Question: at which share of P replaced by Sb does the transverse speed of sound of LiZnP (half-Heusler) reach 3.27 km/s, within 0.07 km/s? Calculations with PBEsol in VASP 6.6.1 are used to answer it. Only the following settings can be checked: 0, 25, 50, 75 and 100 %.

A first calculation at 75 % returns 2.61 km/s. Since the value is too low and the direction is not yet known, a second run was made at 50 %. It gives 2.91 km/s. A straight line through the last two runs reaches the target at about 20 %. The nearest available setting is 25 %, which gives 3.29 km/s. Since this is within tolerance, the search ends after three runs.

Run log, in chronological order:

| share replaced (%) | transverse speed of sound (km/s) |
|---|---|
| 75 | 2.61 |
| 50 | 2.91 |
| 25 | 3.29 |